Finding a crystal with a given surface energy among films that contain tungsten

Goal: one of 13 films that contain tungsten with a surface energy of 1.89 J/m², within 0.09 J/m². Candidates are calculated singly with PBE in VASP. For each candidate, the mean nearest-neighbour distance from earlier calculations is:

```
candidate	crystal structure	film	mean nearest-neighbour distance (Å)
TaW(010)	Cmmm	9.2 Å	2.747
WMoSb2(11-20)	P-6m2	5.4 Å	2.609
ZrTiW2N2(010)	Amm2	3.5 Å	2.051
NbW4(0001)	R-3m	13.9 Å	2.670
La2WO6(11-20)	R-3	9.6 Å	2.020
TiAl6W(010)	C2/m	9.5 Å	2.667
NbW(010)	Cmme	9.2 Å	2.745
HfWO4(001)	P2_1	10.4 Å	2.023
TiWO4(100)	Cmmm	10.0 Å	1.919
TiWSi4(110)	F222	4.1 Å	2.561
Hf3WO8(100)	Cmmm	3.4 Å	1.994
ZrWN2O2(010)	Pc	15.3 Å	1.937
TaW2Mo2(010)	Fmm2	9.1 Å	2.712
```

I choose the next candidate using a trend seen earlier for films that contain tungsten: where the mean nearest-neighbour distance is larger, the surface energy is mostly higher as well.

The first candidate is ZrWN2O2(010), with a surface energy of 0.32 J/m².

That is too low, so I take a crystal with a larger mean nearest-neighbour distance next: TiWSi4(110), whose mean nearest-neighbour distance is 2.561 Å. It gives 1.93 J/m².

With this crystal the search is complete after two runs.